### Finding the share of In replaced by Ga at which LaInPt (P-62m) reaches a target lattice parameter c

The question is at which share of In replaced by Ga the lattice parameter c of LaInPt (P-62m) reaches 4.141 Å, within 0.003 Å. We answer it with PET-MAD-S 1.6 calculations in UPET 0.3.1. Any run has to use one of 0, 33.3, 66.7 and 100 %. Settings in between are not available.

The first calculation is at 66.7 %, and it gives 4.122 Å. That is too low. One run does not tell us which way to go, so we try 0 % next and get 4.173 Å. From the last two runs, a straight line gives about 42 %. Closest available is 33.3 %, which gives 4.143 Å. This is close enough to 4.141 Å, within the tolerance. The search ends after three runs.